## Reaching a target volume per atom in AlN (wurtzite) by adjusting the uniaxial strain along z

We want to find the uniaxial strain along z at which AlN (wurtzite) has a volume per atom of 10.58 Å³, give or take 0.02 Å³. To find it, we run PBEsol calculations in the unnamed plane-wave code. The available settings are limited to 0, +0.6, +1.2, +1.8 and +3 %.

At 0 %, the first calculation yields 10.46 Å³.

Our current value is too low, and stretching a crystal usually gives it more volume. The search therefore moves to +1.2 %, which gives 10.59 Å³.

The result is close enough to the target, so we are done after two runs.